### Tuning of ScTaO4 (Cmc2_1) toward a target mean nearest-neighbour distance by means of the pressure

The aim is to identify the pressure for which the mean nearest-neighbour distance of ScTaO4 (Cmc2_1) equals 1.9291 Å to within 0.0020 Å. This is addressed by calculations with VASP at the PBEsol level. Only the settings 0, 5, 10 and 15 GPa could be sampled in the runs.

The search is started at 0 GPa, which yields 1.9568 Å. Because pressure usually brings the atoms closer together, and the current value is too high, the search was moved to 5 GPa. There, 1.9413 Å was obtained. The straight line through the two latest values crosses the target at roughly 8.9 GPa. Accordingly, 10 GPa is chosen as the nearest available setting, and 1.9301 Å is obtained. Since the deviation from 1.9291 Å is within the tolerance, this setting was accepted and the search was terminated after three runs.